The task: among 13 crystals of space group I4/mmm, find one with a phonon-limited resistivity at 300 K of 16.29 μΩ cm, give or take 0.70 μΩ cm. Each candidate is calculated separately with PBEsol, using the unnamed code. For each candidate, the Drude plasma energy is known from earlier calculations and is shown in the table.

```
candidate  Drude plasma energy (eV)
NbSi2                          5.33
Ti2VCN2                        5.76
VSi2                           4.81
TaSi2                          5.67
LaRh2B2C                       4.44
TiH2                           3.18
Cu3Ag                          8.80
ZrNi2Si2                       5.25
W2Mo                           7.89
Ta2Mo                          7.08
YNi2P2                         4.19
Cu3Ge                          7.02
YRu2Si2                        4.71
```

For crystals of space group I4/mmm, earlier results show the Drude plasma energy and the phonon-limited resistivity at 300 K mostly moving in opposite directions, so a higher Drude plasma energy suggests a lower phonon-limited resistivity at 300 K. That guides our choice.

Our first calculation is for VSi2, and it gives a phonon-limited resistivity at 300 K of 10.71 μΩ cm. Being below the target, the result points to a lower Drude plasma energy. For TiH2 (Drude plasma energy 3.18 eV), the calculation gave 23.52 μΩ cm. The last two results define a straight line that meets the target at a Drude plasma energy of around 4.10 eV. The nearest remaining crystal is YNi2P2 (4.19 eV), which gives 16.02 μΩ cm. That meets the target: YNi2P2 gives 16.02 μΩ cm, close enough to 16.29 μΩ cm. The search took three runs.